Screening crystals with the fluorite structure for a chosen transverse speed of sound

Among 11 crystals with the fluorite structure, one with a transverse speed of sound of 1.71 km/s is sought. The tolerance is 0.09 km/s. Candidates are calculated one after another with PBEsol in VASP 6.6.1. For every candidate, the mean atomic mass is already known. It is given in the table below.

```
candidate  mean atomic mass (u)
CaF2                       26.0
CoGe2                      68.1
HgF2                       79.5
TiCl2                      39.6
SiPb2                     147.5
PtPb2                     203.2
IrSi2                      82.8
CeO2                       57.4
SnF2                       52.2
BaCl2                      69.4
PbBr2                     122.3
```

Within crystals with the fluorite structure, the transverse speed of sound is mostly lower where the mean atomic mass is higher. This rule from earlier results directs the search. The search starts with CoGe2. The result is 2.30 km/s. This result is too high. A crystal with a higher mean atomic mass is therefore next. This is IrSi2, with a mean atomic mass of 82.8 u. It gives 1.68 km/s. This value is close enough to the target. No further crystal is checked.